**Locating the pressure that sets the volume per atom of ZrSe2 (CdI2 type)**

The question was at which pressure the volume per atom of ZrSe2 (CdI2 type) comes to 21.12 Å³, within 0.30 Å³. We answered it with PBEsol calculations in the unnamed code. The accessible settings are restricted to -2, -1, 0, 0.9, 2.1, 4.5, 9, 15, 22.5, 30 and 45 GPa.

The initial run at −2 GPa resulted in 23.90 Å³. So far the result is too high. It is known that pressure lowers the volume per atom. The search therefore moves to 0 GPa. There the value is 22.59 Å³. From the last two runs, a linear estimate puts the target at about 2.24 GPa. The run at the nearest setting, 2.1 GPa, yielded 21.72 Å³. Drawing a straight line through the last two results gives about 3.55 GPa for the target. The closest setting available, 4.5 GPa, gave 20.93 Å³. This lies within the tolerance of the target value. No further runs are needed.

The following table summarizes every run in the sequence in which it was carried out.

| pressure (GPa) | volume per atom (Å³) |
|---|---|
| −2 | 23.90 |
| 0 | 22.59 |
| 2.1 | 21.72 |
| 4.5 | 20.93 |